**The band gap of crystals of space group R-3m that contain germanium and how to select by it**

The task is to pick from 10 crystals of space group R-3m that contain germanium the one whose band gap comes within 0.1 eV of 0.5 eV. Calculations with PBE in FLEUR are run for one candidate at a time. We start from structures that had already been relaxed with PBEsol. Each candidate is listed below together with its mean atomic mass, which is known beforehand.

| candidate | mean atomic mass (u) |
|---|---|
| ZrTaGe2 | 104.36 |
| CrFeCo4Ge2 | 61.10 |
| La2CdAu4Ge | 156.34 |
| Si4Ge | 36.99 |
| SiGe | 50.36 |
| CaGeS2 | 44.21 |
| Si5GeN8 | 23.22 |
| GeSnSe2 | 87.32 |
| Co3Ge2S2 | 55.17 |
| ZnGeN2 | 41.51 |

For crystals of space group R-3m that contain germanium, earlier results indicate that mean atomic mass and band gap mostly run against each other. A higher mean atomic mass tends to mean a smaller value of band gap, and we let this steer the search.

Beginning with Co3Ge2S2, we find 0.0 eV. This is too low, so we turn to a crystal with a lower mean atomic mass: Si4Ge, whose mean atomic mass is 36.99 u. It gives 0.5 eV. With this result the search ends, since the crystal matches the target of 0.5 eV.